Using PBEsol in VASP, we look for the strain along [001] under uniaxial stress that brings the uniaxial stress of RuGe (CsCl type) to −9.7 GPa, within 0.9 GPa. Any answer must be taken from the settings that can actually be run, which are -2.4, -1.2, +1.2 and +2.4 %.

A first calculation at −1.2 % yields −4.7 GPa.

So far the result is too high, and we know that more stretching needs more tensile stress. That points to −2.4 % as the next setting. It gives −9.7 GPa. The result lies within the tolerance, which ends the search after two runs.